Finding the pressure that gives GaAs (zinc blende) a chosen band gap

Calculations with PBE in VASP are used to find the pressure at which the band gap of GaAs (zinc blende) comes to 0.386 eV, within 0.020 eV. Runs are possible at 0, 1, 2 and 3 GPa, and not at any setting in between.

At 0 GPa, the first run yields 0.150 eV.

The search began at the edge of the available settings, where the result came out too low. This leaves one direction open, and the run with 1 GPa gives 0.265 eV.

The last two results, joined by a straight line, reach the target at about 2.1 GPa. A run at 2 GPa, the nearest setting, gives 0.374 eV.

Since this falls within the tolerance, the search is complete after three runs.